Which biaxial strain in the (001) plane gives SeC2S2N2 (Pnma) the density I want

At which biaxial strain in the (001) plane does the density of SeC2S2N2 (Pnma) reach 2.334 g/cm³, within 0.004 g/cm³? I answered this with r2SCAN+D3(BJ)-ATM calculations in the unnamed code. I have 0, +1.2, +2.4 and +3.6 % to choose from when setting up runs, and nothing in between.

The first run, at +3.6 %, gives 2.304 g/cm³.

The result so far is too low. Since stretching a crystal usually lowers its density, I moved to +2.4 %, which gives 2.334 g/cm³.

That is within the tolerance, so the search ends here.